Which of these 14 crystals that contain hafnium has a formation energy of -3.07 eV/atom, within 0.10 eV/atom? The formation energy is calculated with r2SCAN in VASP 6.6.1, one candidate at a time.

Earlier calculations already give the mean nearest-neighbour distance for every candidate, as listed here.

| candidate | structure | mean nearest-neighbour distance (Å) |
|---|---|---|
| HfTaN2 | P-3m1 | 2.251 |
| Sr2HfSnO6 | I4/m | 2.171 |
| MgHfIn2O6 | P-3m1 | 2.089 |
| ZrHf3C3N | Pmmm | 2.304 |
| Hf2Sn2TeSe4S3 | P1 | 2.468 |
| Zr2HfTiSi4 | Pmm2 | 2.666 |
| HfTiSn2S8 | C2/m | 2.497 |
| HfSi3O8 | P3m1 | 1.633 |
| HfNbCN | R3m | 2.238 |
| HfPdGe | P4/nmm | 2.637 |
| BaCaHf2O6 | P4/mmm | 2.213 |
| Hf3Ge3N8 | C2 | 1.886 |
| Zr3HfGe2C2 | Cmm2 | 2.236 |
| Hf5Te4 | I4/m | 2.923 |

Earlier results for crystals that contain hafnium show that those with a larger mean nearest-neighbour distance mostly have a higher formation energy, which helps guide the choice. The search starts with Hf5Te4, which gives -0.72 eV/atom. To bring the value down, a crystal with a smaller mean nearest-neighbour distance is needed. HfNbCN, with a mean nearest-neighbour distance of 2.238 Å, gives -1.32 eV/atom. Too high. Moving to a smaller mean nearest-neighbour distance, the next choice is HfSi3O8 (1.633 Å), which yields -3.12 eV/atom. That matches -3.07 eV/atom within the tolerance, so this crystal is the one sought, found after three runs.